Which of these 9 elemental crystals has a density of states near the Fermi level of 0.299 states/eV per atom, within 0.010 states/eV per atom? We find out by calculating one candidate after another with RPBE+D3 in GPAW 26.7.0. The table lists the mean nearest-neighbour distance of every candidate, taken from earlier calculations.

| candidate | mean nearest-neighbour distance (Å) |
|---|---|
| Bi (Pm-3m) | 3.2544 |
| Mg (hcp) | 3.1972 |
| Au (fcc) | 2.9636 |
| Au (bcc) | 2.8884 |
| Sn (P6/mmm) | 3.0461 |
| Na (hcp) | 3.7626 |
| Lu (hcp) | 3.4011 |
| Li (hcp) | 3.0343 |
| Sb (P6/mmm) | 3.0713 |

Earlier results on elemental crystals link the two properties. Where the mean nearest-neighbour distance is larger, the density of states near the Fermi level is mostly higher as well, and this guides which candidate to try. First candidate: Na. Its density of states near the Fermi level comes out at 0.480 states/eV per atom. The result is above the target, so we move to a smaller mean nearest-neighbour distance. Lu has 3.4011 Å and gives 1.734 states/eV per atom. The result for Lu moved away from the target, against the rule of thumb. So the mean nearest-neighbour distance is not all that counts. The search goes on. Since that is too high, we pick a crystal with a smaller mean nearest-neighbour distance, namely Au (bcc) at 2.8884 Å. It gives 0.296 states/eV per atom. This is the crystal that was sought, with a value matching 0.299 states/eV per atom.